We have 11 crystals of space group I-42m and want one with an effective electron mass of 0.28 mₑ, give or take 0.04 mₑ. The effective electron mass is obtained from PBEsol calculations in VASP, for one candidate after another. For reference, the table below lists the band gap of every candidate, taken from earlier calculations.

```json
[
  {"candidate": "BaCaSn2O6", "band gap (eV)": 1.6},
  {"candidate": "MgGa2Se4", "band gap (eV)": 1.1},
  {"candidate": "Zn2AlAuTe4", "band gap (eV)": 0.7},
  {"candidate": "TiZnCu2S4", "band gap (eV)": 0.6},
  {"candidate": "MgHfAl2O6", "band gap (eV)": 2.9},
  {"candidate": "ScAl2BiO6", "band gap (eV)": 2.6},
  {"candidate": "SrHfAl2O6", "band gap (eV)": 3.2},
  {"candidate": "Ca2InAgSe4", "band gap (eV)": 1.2},
  {"candidate": "CaHfAl2O6", "band gap (eV)": 3.1},
  {"candidate": "Al4GeSb2Te", "band gap (eV)": 0.9},
  {"candidate": "AlCd2CuTe4", "band gap (eV)": 0.8}
]
```

We choose with a rule drawn from earlier results for crystals of space group I-42m: a larger band gap mostly means a larger effective electron mass.

1. The first candidate is Ca2InAgSe4, with an effective electron mass of 0.19 mₑ.
2. Since this falls short, we choose a candidate with a larger band gap, namely BaCaSn2O6 (1.6 eV). Its result is 0.29 mₑ.

That matches 0.28 mₑ within the tolerance, so this crystal is the one sought, found after two runs.